Finding the biaxial strain in the (110) plane at which PtRh (P4/mmm) attains a chosen in-plane stress

I sought the biaxial strain in the (110) plane at which the in-plane stress of PtRh (P4/mmm) reaches 1.24 GPa within 0.20 GPa, using CHGNet 0.3.0 calculations in the chgnet package. Calculations can be carried out only at the following settings: -1.6, -0.8, +0.8 and +1.6 %.

I started the search at -1.6 %, which gave -2.37 GPa. It is known that more stretching needs more tensile stress. As my value so far was too low, I moved to -0.8 %, where the calculation gave -1.17 GPa. A straight line through the last two runs reaches the target at about +0.81 %. The nearest available setting is +0.8 %, which gave 1.18 GPa. This is close enough to 1.24 GPa to fall within the tolerance, so no further runs were needed.

The table below lists all the runs described above in the order in which I carried them out.

```
strain (%)  in-plane stress (GPa)
-1.6                        -2.37
-0.8                        -1.17
0.8                          1.18
```